We want to find the thickness of a film with (10-10) faces at which Ti4Al2CN (P-3m1) has a surface energy of 2.821 J/m², give or take 0.001 J/m². To do so, we run calculations with PBEsol in VASP. It helps to keep in mind that the calculations cover just 5.2, 7.8, 10.4 and 13 Å, and nothing beyond these settings.

A first calculation at 5.2 Å yields 2.612 J/m². The first run already used a setting at one end of the available range, and its result came out too low. That leaves only settings on one side to try, so the next run uses 10.4 Å. It gives 2.818 J/m².

That was a move in the right direction, though it fell short. Going further, to 13 Å, gives 2.821 J/m². With this, the target of 2.821 J/m² is met within the tolerance, and no further runs are needed.